This search covers 10 crystals that contain caesium. The target is a mean nearest-neighbour distance of 3.083 Å, within 0.040 Å, calculated with PET-OMat-S in UPET 0.3.1 for one candidate at a time.

For all candidates the mean atomic mass is known in advance, as listed here.

```
candidate            structure  mean atomic mass (u)
Cs2Rb2Au7Sn2               R3m                157.92
CsCdIF2                   Pmmm                 82.04
CsMgF3        cubic perovskite                 42.84
CsAlO2                   Fd-3m                 47.97
CsKTaCl6                 F-43m                 62.85
Cs2HgPdI6               I4/mmm                133.42
Cs2LiSbI6                Fm-3m                115.59
Cs4PBr                    R-3m                107.09
Cs2S3                   Cmc2_1                 72.40
Cs2AuPtO6                Fm-3m                 75.39
```

For crystals that contain caesium, previous results indicate that the mean nearest-neighbour distance is mostly larger where the mean atomic mass is higher. Candidates are chosen accordingly.

For the first candidate, Cs2S3, the mean nearest-neighbour distance is found to be 2.638 Å.

As the value is below the target, Cs4PBr is tried next, having a higher mean atomic mass (107.09 u). It yields 3.563 Å.

A straight line through the last two results puts the target at a mean atomic mass of about 89.09 u. Of the candidates left, CsCdIF2 comes nearest (82.04 u), and it gives 2.668 Å.

Status: no match. Wanted mean atomic mass: between 82.04 u and 107.09 u, as inferred from the results so far and the search rule. Untried candidates in that range: none. Closest result: CsCdIF2, 2.668 Å.